**Finding the biaxial strain in the (110) plane that gives CdCu2SnTe4 (I-42m) a chosen volume per atom**

At what biaxial strain in the (110) plane does the volume per atom of CdCu2SnTe4 (I-42m) come to 30.57 Å³, within 0.09 Å³? I answered this with r2SCAN calculations in GPAW. The calculations were limited to the settings -2.4, -1.2, 0, +1.2 and +2.4 %. Any answer therefore refers to one of these values rather than to a point in between.

A first run was made at 0 %, and the result is 30.12 Å³. It is known that stretching a crystal usually gives it more volume. As the result up to this point was too low, this pointed towards +2.4 %, which gave 31.03 Å³. The last two runs, joined by a straight line, point to about +1.2 %. At +1.2 %, the closest setting to that, the value is 30.57 Å³. As this falls within the tolerance, no further runs were needed.